The question is at which share of Sb replaced by As the Poisson's ratio of BaMg2Sb2 (P-3m1) reaches 0.233, within 0.001. This can be answered with calculations using PBEsol in VASP 6.6.1. Runs can be set up at 0, 25, 50, 75 and 100 %, but not at any setting other than these.

The first calculation is at 75 % and yields 0.218. The value is below the target. With only one point the direction is unknown, so I tried 25 % next, which gives 0.229.

Fitting a straight line to the last two runs gives roughly 7 %. Taking the nearest available setting, 0 %, the result is 0.233. That falls within the tolerance around the target, which ends the search.